## Identifying a crystal of suitable volume per atom among crystals of space group R-3m

The task is to identify which of 11 crystals of space group R-3m reaches a volume per atom of 15.021 Å³ within 0.400 Å³. Calculations with HISS in the unnamed plane-wave code treat one candidate at a time.

For all candidates, the mean atomic mass is already available, as listed below.

| candidate | mean atomic mass (u) |
|---|---|
| Au5Pt3 | 196 |
| Y3N2 | 59 |
| InAgSe2 | 95 |
| LaAgO2 | 70 |
| InCuSe2 | 84 |
| AlFeAu2O4 | 68 |
| InAuSe2 | 117 |
| InCuO2 | 53 |
| VSnO2 | 50 |
| Ti5Al2C3 | 33 |
| Pd5Pt3 | 140 |

The choice of candidates is guided by earlier results for crystals of space group R-3m, in which a higher mean atomic mass mostly coincides with a larger volume per atom.

Starting with Au5Pt3, the volume per atom is found to be 16.474 Å³. The result lies above the target. The search therefore moves to Pd5Pt3, whose mean atomic mass is lower at 140 u, and obtains 14.831 Å³. This crystal fulfils the condition, which concludes the search.